## Screening crystals of space group P2/m for a target transverse speed of sound

Which of 12 crystals of space group P2/m has a transverse speed of sound within 0.07 km/s of 3.62 km/s? Candidates are calculated one by one with SevenNet-l3i5 in SevenNet.

For each candidate, the volume per atom from earlier calculations is given below.

```json
[
  {"candidate": "MgZnSi2O6", "volume per atom (Å³)": 9.828},
  {"candidate": "YScIn2N4", "volume per atom (Å³)": 13.114},
  {"candidate": "NbMo3", "volume per atom (Å³)": 16.424},
  {"candidate": "Rb2Cd8As3P3", "volume per atom (Å³)": 27.478},
  {"candidate": "ZrHfCN", "volume per atom (Å³)": 12.435},
  {"candidate": "Al7Co5Pt2", "volume per atom (Å³)": 12.462},
  {"candidate": "MnCoB8", "volume per atom (Å³)": 7.298},
  {"candidate": "YAl2InN4", "volume per atom (Å³)": 11.107},
  {"candidate": "CoNi2WSi8", "volume per atom (Å³)": 13.927},
  {"candidate": "FeCo2Pd", "volume per atom (Å³)": 12.558},
  {"candidate": "FeCo2Pt", "volume per atom (Å³)": 12.622},
  {"candidate": "FeCo2Ni", "volume per atom (Å³)": 11.179}
]
```

The candidates are crystals of space group P2/m. For such crystals of space group P2/m, earlier results link a larger volume per atom with a lower transverse speed of sound in most cases. The choice relies on this link.

The first candidate is CoNi2WSi8, with a transverse speed of sound of 2.19 km/s. The result is too low, so the next candidate has a smaller volume per atom: MnCoB8, at 7.298 Å³. It gives 5.01 km/s. On a linear estimate, the target corresponds to a volume per atom of about 10.565 Å³. Among the candidates not yet tried, YAl2InN4 is closest with 11.107 Å³. Its result is 3.86 km/s. Fitting a straight line to the last two points gives a target volume per atom near 11.902 Å³. ZrHfCN, with 12.435 Å³, is the nearest candidate left and gives 3.67 km/s. This crystal meets the target, which ends the search.